We now seek, among 12 crystals of space group Pmmm that contain palladium, a crystal with a Fermi velocity of 2.822 ×10⁵ m/s, allowing 0.080 ×10⁵ m/s. The Fermi velocity is obtained with PBEsol in GPAW for one candidate after another.

Earlier calculations give the volume per atom of every candidate. These values are collected in the following table.

\begin{tabular}{lr}
\hline
candidate & volume per atom (Å³) \\
\hline
CoNiPdPt & 12.8 \\
Fe2PdPt & 13.4 \\
Ni2PdPt & 12.8 \\
FeCoPdIr & 12.7 \\
FePd2Pt & 14.2 \\
FeCoPd2 & 13.0 \\
Fe2PdRu & 12.6 \\
Co3Pd & 11.7 \\
TiPdSi2 & 13.9 \\
FePd3 & 14.0 \\
MnNiPdPt & 13.3 \\
Mn2PdPt & 14.5 \\
\hline
\end{tabular}

Among crystals of space group Pmmm that contain palladium, a larger volume per atom has mostly gone together with a higher Fermi velocity in earlier results, and the search makes use of this.

1. Starting with CoNiPdPt, we find a Fermi velocity of 2.643 ×10⁵ m/s.
2. The result lies below the target. We therefore turn to a crystal with a larger volume per atom, namely FeCoPd2 (13.0 Å³), and obtain 2.771 ×10⁵ m/s.

This crystal is therefore the one we were looking for.